**On the strain along [1-100] under uniaxial stress needed for a given volume per atom in Nb3Te4 (P6_3/m)**

Which strain along [1-100] under uniaxial stress gives Nb3Te4 (P6_3/m) a volume per atom of 26.300 Å³, within 0.020 Å³, is determined here by calculations with r2SCAN in VASP. Runs could be performed at -3, -2, -1 and 0 % and at no other settings.

The first run, at 0 %, gives 26.423 Å³. The value so far was too high. Since stretching a crystal usually gives it more volume, the next run moved to -2 %, which gave 26.179 Å³. On a straight line through the two latest results, the target falls at about -1.0 %, and the run at -1 %, the nearest available setting, gives 26.299 Å³. That result is within the tolerance, and no further runs were needed.